# Selecting from films with (10-10) faces by surface energy

Our target is a surface energy of 1.21 J/m², with a tolerance of 0.07 J/m², somewhere among 10 films with (10-10) faces. We calculate the candidates one by one with PBE in GPAW.

We start from the mean nearest-neighbour distance of the candidates, taken from earlier calculations and collected in the table below.

```
candidate        crystal structure    film  mean nearest-neighbour distance (Å)
InAlN2(10-10)                 R-3m   5.4 Å                                 1.97
Cu3AuSn4(10-10)              P-3m1  11.0 Å                                 2.63
CaGa2(10-10)              P6_3/mmc  15.7 Å                                 2.83
Pt2B(10-10)               P6_3/mmc   7.6 Å                                 2.14
Al2In(10-10)             CdI2 type  10.6 Å                                 2.85
Sc2AlN3(10-10)               P-3m1   5.4 Å                                 1.95
Fe2Si(10-10)                 P-3m1  10.2 Å                                 2.37
Zn3Se2S(10-10)              P6_3mc  10.3 Å                                 2.38
ZnO(10-10)                wurtzite  11.4 Å                                 1.94
InP(10-10)                wurtzite  14.5 Å                                 2.54
```

For films with (10-10) faces, earlier results suggest that the surface energy is mostly lower when the mean nearest-neighbour distance is larger. The choice of candidates follows this trend.

The search begins with Cu3AuSn4(10-10), whose surface energy is 0.68 J/m². Too low, so we choose a smaller mean nearest-neighbour distance. The next candidate is Zn3Se2S(10-10) (2.38 Å), which gives 0.29 J/m². The result for Zn3Se2S(10-10) moved away from the target, against the rule of thumb, so the mean nearest-neighbour distance is not all that counts. The search goes on. Since the value is too low, we pick Sc2AlN3(10-10), whose mean nearest-neighbour distance is smaller at 1.95 Å. The calculation gives 2.44 J/m². From a straight line through the last two points, the target should lie near a mean nearest-neighbour distance of 2.20 Å. Among the remaining candidates, Pt2B(10-10) (2.14 Å) is closest, and it yields 1.15 J/m². Its result is within the tolerance, so the search stops here with this crystal as the answer.